A crystal with the wanted formation energy, picked from crystals of four elements

This search goes through 11 crystals of four elements looking for a formation energy of -3.003 eV/atom (tolerance 0.090 eV/atom). Each candidate is calculated on its own, using PBEsol in CP2K 2026.2.

The mean atomic mass of each candidate is already known:

| candidate | structure | mean atomic mass (u) |
|---|---|---|
| Li2TaNbO6 | C2/c | 38.4 |
| SrZrZn4Sb4 | P2/m | 92.7 |
| ReWMo2O12 | Imm2 | 47.1 |
| Lu2GaInSe6 | P-6m2 | 100.8 |
| ScInCu2O4 | P312 | 43.9 |
| La2CuAgGe4 | P-4m2 | 92.5 |
| Co2NiPdSi8 | C2/m | 42.3 |
| ScTaPb2O6 | I4/m | 73.6 |
| Ti2NbVSi8 | C222 | 38.7 |
| ZnGa2GeN4 | I-42m | 41.7 |
| Sc2AlGaO6 | P-6m2 | 28.3 |

The choice is guided by earlier results for crystals of four elements, where a higher mean atomic mass mostly came with a higher formation energy. First candidate: Li2TaNbO6, with a formation energy of -2.677 eV/atom. Too high, so we chose Sc2AlGaO6, with a lower mean atomic mass of 28.3 u. It gives -3.045 eV/atom. This is the crystal we were looking for, found after two runs.